The question addressed was at what biaxial strain in the (11-20) plane the density of WMo6C7 (P-6m2) would be 9.66 g/cm³, with a tolerance of 0.02 g/cm³. It was answered by a series of MACE-MPA-0 calculations in MACE 0.3.16. Only the settings -1.6, -0.8, 0, +0.8 and +1.6 % were accessible to the calculations.

The initial setting was 0 %, for which 9.74 g/cm³ was obtained. The current value was too high, and because stretching a crystal usually lowers its density, the search turned to the side this implied. At +1.6 % the result was 9.56 g/cm³. A linear estimate from the last two runs placed the target near +0.71 %. The run was made at the closest available setting, +0.8 %, and gave 9.65 g/cm³. This value satisfied the tolerance set for the target, and the search finished after three runs in total.